The aim here is to find the biaxial strain in the (0001) plane at which the density of NiCl2 (R-3m) reaches 3.710 g/cm³, within 0.008 g/cm³. Calculations with PBE+D3(BJ) in GPAW provide the answer. Runs are available at -3, -2, -1 and 0 % and at no other settings.

To begin with, a run at 0 % gives 3.665 g/cm³. It is known that stretching a crystal usually lowers its density. Since the value found so far is too low, the search shifts accordingly to -2 %, where the result is 3.765 g/cm³. Fitting a straight line to the last two points puts the target near -0.9 %. At -1 %, the nearest setting available, the result is 3.715 g/cm³. With that, the target of 3.710 g/cm³ is met within the tolerance, and three runs turned out to be enough.